Among 11 crystals of 5 elements, we look for one that reaches a band gap of 2.3 eV, within 0.1 eV, calculating each candidate with PBE in FLEUR MaX-R8.1. LDA provides the relaxed crystal structures that these calculations start from. For every candidate, we already know the mean atomic mass, listed here:

```
candidate      structure  mean atomic mass (u)
Hf2TaNbCN3          P4mm                    86
ZrTiSn2S2O4         I4mm                    50
Li6Zn2Pt6GeSn       Fmm2                    96
LiLaTi4Pb2O12     I4/mmm                    47
Ba2ScGaO4F2       I4/mmm                    49
HfSiGeSnO8           P-1                    44
ZrTiPb2S2O4         I4mm                    68
Y6GaPbBC            P4mm                    83
MgSc2ZnAl2O8        Imm2                    26
LaScAlBiO6            R3                    52
Sc2AlGaIn2N6          C2                    42
```

Earlier results for crystals of 5 elements guide the search. In these crystals, the band gap is mostly smaller when the mean atomic mass is higher. Starting with MgSc2ZnAl2O8, we find a band gap of 4.0 eV. Since the value is too high, we choose ZrTiSn2S2O4, with a higher mean atomic mass of 50 u. The calculation gives 0.5 eV. The last two points, on a straight line, place the target near a mean atomic mass of 38 u. We choose Sc2AlGaIn2N6, whose mean atomic mass of 42 u comes closest, and obtain 2.3 eV. This value meets the target of 2.3 eV, so the search has found its crystal.